### GaIn3P4 (R3m): the strain along [0001] under uniaxial stress for a given mean nearest-neighbour distance

The task is to find the strain along [0001] under uniaxial stress at which GaIn3P4 (R3m) has a mean nearest-neighbour distance of 2.508 Å, within 0.001 Å. The calculations use PBE in VASP. Results can be obtained at -1, 0, +1 and +2 % only.

The search starts at 0 %. The result is 2.503 Å.

So far the value is too low. It is known that stretching a crystal usually moves its atoms apart. This points to +1 % as the next setting. The result is 2.508 Å. This lies within the tolerance. The search ends after two runs.